### Finding the share of Se replaced by Te that gives CaSe (rock salt) the right lattice parameter a

To settle which share of Se replaced by Te yields a lattice parameter a of 6.10 Å for CaSe (rock salt), within 0.02 Å, a series of PBEsol calculations was run in GPAW. Runs are available at 0, 25, 50, 75 and 100 % and at no other settings.

At 25 %, the opening run comes out at 5.99 Å. Too low, then. With just one result there is no telling which way to turn, so the search tries 0 % next and obtains 5.88 Å. Fitting a straight line to the last two points puts the target near 50 %. At 50 %, the nearest setting available, the result is 6.10 Å. With that, the target of 6.10 Å is met within the tolerance, and three runs turned out to be enough.